The task is to find, among 10 crystals that contain vanadium, a crystal with a volume per atom of 11.163 Å³ give or take 0.300 Å³. We work through the candidates one by one, using PBEsol in VASP.

We already know the mean atomic mass of all candidates, as the following table shows.

```
candidate    structure  mean atomic mass (u)
NaV2O5            Cmcm                    26
HfVNiPt5Si8         Pm                    93
V2Se5           I4/mmm                    71
DyVO4         I4_1/amd                    46
VCu4O4             I-4                    41
NbVRu2O8          Immm                    39
V2SeO2          I4_1md                    43
Ta2Nb2V2C5N         Pm                    60
Zr2NbVO8          Cmm2                    38
Hf2V             P-6m2                   136
```

We can use what earlier results tell us about crystals that contain vanadium. In these, the ones with a higher mean atomic mass mostly also have a larger volume per atom, and this steers the search.

Starting with NbVRu2O8, we find a volume per atom of 10.484 Å³. That is too low, so next we take a crystal with a higher mean atomic mass: V2SeO2, whose mean atomic mass is 43 u. It gives 14.326 Å³. Too high. The next candidate should have a lower mean atomic mass, so we pick VCu4O4, with 41 u, and get 11.001 Å³. So this crystal is the one we were searching for, and we can stop here.